For Al3InN4 (Pm-3m), the pressure is sought at which the electronic permittivity comes to 5.88, with a tolerance of 0.01. Each run uses LDA as implemented in Quantum ESPRESSO. The available runs are restricted to the settings 0, 3, 6 and 9 GPa.

The first run, at 0 GPa, gives 6.00.

Because the initial run was made at the extreme setting and its value was too high, the search could continue in one direction only. At 6 GPa the value is 5.88. This lies within the tolerance, and the search is complete after two runs.